The task was to identify, among 10 crystals of space group P4/mmm, a crystal with a Young's modulus of 155 GPa ± 10 GPa. I calculated candidates one by one using MACE-MPA-0 in MACE. I start from the mean nearest-neighbour distance of the candidates, which earlier calculations have already determined. The values are listed below.

| candidate | mean nearest-neighbour distance (Å) |
|---|---|
| BaPbO2 | 2.69 |
| ZrZn4Sb2As2 | 2.69 |
| Al2GaCo3 | 2.48 |
| LaYAl2O6 | 2.04 |
| CaHfAl2O6 | 1.98 |
| ZrHfSiGe | 2.70 |
| Fe4Co4CN | 2.02 |
| Pb4Te2SeS | 3.14 |
| TaWSi2 | 2.50 |
| ZrHf2TiC2N2 | 2.20 |

Earlier results for crystals of space group P4/mmm link the two properties: a larger mean nearest-neighbour distance mostly means a lower Young's modulus. I pick the candidate accordingly. Starting candidate: Pb4Te2SeS, result 53 GPa. To bring the value up, I picked ZrHfSiGe, with a smaller mean nearest-neighbour distance (2.70 Å), and got 149 GPa. This is the crystal the search was meant to find, and no further candidates need checking.